Searching among crystals that contain germanium for a crystal with a set density

Using PET-OMAD-S in UPET, I calculate the density of 13 crystals that contain germanium one at a time until one reaches 7.853 g/cm³ within 0.200 g/cm³. The table below lists the mean atomic mass of each candidate, which is already known.

| candidate | mean atomic mass (u) |
|---|---|
| Si4GeSnC6 (Cm) | 31.31 |
| Ge3SnTe2S2 (P4/mmm) | 81.99 |
| SiGe5 (I-4m2) | 65.21 |
| SrAlGeH (P3m1) | 47.06 |
| GeSn3Te4 (R3m) | 117.39 |
| Zr2Ti2SiGe (C2/m) | 63.15 |
| Ga2Ge2O7 (C2/c) | 36.06 |
| ZrPd2PtGe2 (P2/m) | 107.40 |
| PdRuGe2 (Pmc2_1) | 88.19 |
| TiTaSi2Ge2 (C2) | 71.71 |
| Si4GeC5 (P3m1) | 24.50 |
| Hf3Ge3N8 (R3) | 61.82 |
| Cd3GeS4 (R3m) | 67.26 |

For crystals that contain germanium, earlier results link a higher mean atomic mass to a higher density in most cases. I pick candidates with this in mind.

The first candidate is Si4GeC5, with a density of 3.820 g/cm³. Too low, so I move to a higher mean atomic mass and pick TiTaSi2Ge2 (71.71 u). The result is 8.018 g/cm³. This crystal meets the target, and I end the search.